The task is to find the pressure at which InAgS2 (R-3m) has a band gap of 0.27 eV, within 0.01 eV, using r2SCAN in the unnamed plane-wave code. Calculations are available only at 0, 4, 8 and 16 GPa.

The first result, at 0 GPa, is 0.40 eV.

At the first setting, which lies at one end of those available, the value is too high. It follows that the next candidate is 8 GPa. This run gives 0.27 eV. The result is within the tolerance, and no further run is needed.